We search for the biaxial strain in the (100) plane that brings the in-plane stress of Ni3PtGe4 (Pm) to 0.9 GPa. The tolerance is 0.1 GPa. All runs use PET-OMat-S in UPET. We can run at -1, -0.5, +0.5 and +1 %. No other settings are possible.

We start at +0.5 %. The result is 0.4 GPa. The current value is too low. The next setting follows from physics, because more stretching needs more tensile stress. We choose +1 %. It yields 0.9 GPa. This is within the tolerance of the target, 0.9 GPa. The search ends here, after two runs.